Among 9 films that contain oxygen, one with an ionisation energy of 7.119 eV, within 0.100 eV, was sought. Candidates were calculated one after another with HSE03, using the unnamed plane-wave code. Structural relaxation had been done beforehand with PBE. Below, each candidate is listed with its band gap, taken from earlier calculations.

| candidate | crystal structure | film | band gap (eV) |
|---|---|---|---|
| CaZn2CdO4(110) | – | 9 Å, Ca at the surface | 1.4 |
| Ba2MnO3(001) | C2/c | 19.0 Å | 1.7 |
| Sr2ZrSnO6(100) | P4/mbm | 11.6 Å | 3.5 |
| TiNiO3(0001) | R-3 | 9.2 Å | 3.4 |
| CO2(001) | P4_12_12 | 9.9 Å | 7.4 |
| MgZn3O4(11-20) | R-3m | 6.1 Å | 1.7 |
| TiWO5(100) | Pmn2_1 | 3.8 Å | 4.0 |
| V2Tl4O7(10-10) | P-3m1 | 15.8 Å | 3.4 |
| ScTaO4(010) | C2/c | 16.2 Å | 4.9 |

The choice of candidates followed earlier results for films that contain oxygen, in which a larger band gap mostly came with a higher ionisation energy. The search began with TiNiO3(0001), which gave 6.526 eV. The value lay below the target, so TiWO5(100), with a larger band gap (4.0 eV), followed. It gave 7.900 eV. Drawing a straight line through the previous two results pointed to a band gap of about 3.7 eV. Among those left, Sr2ZrSnO6(100) (3.5 eV) was closest. Its result was 6.827 eV. After three runs, the search ended without a match. The results so far and the rule that guided the search placed the band gap of the wanted crystal between 3.5 eV and 4.0 eV, but none of the untried candidates fell in that range. The closest result was that of Sr2ZrSnO6(100), at 6.827 eV.